For ZrCo2Si2 (I4/mmm), the pressure that gives a lattice parameter a of 3.65 Å, within 0.01 Å, is sought with PBEsol calculations in VASP. Runs can be made at 0, 5, 10, 15 and 20 GPa and at no other settings.

The first run, at 0 GPa, gives 3.70 Å. The value so far is too high. Since pressure usually shortens the lattice parameters, the next run uses 10 GPa, which gives 3.65 Å. That is close enough to 3.65 Å, within tolerance, so no further run is made.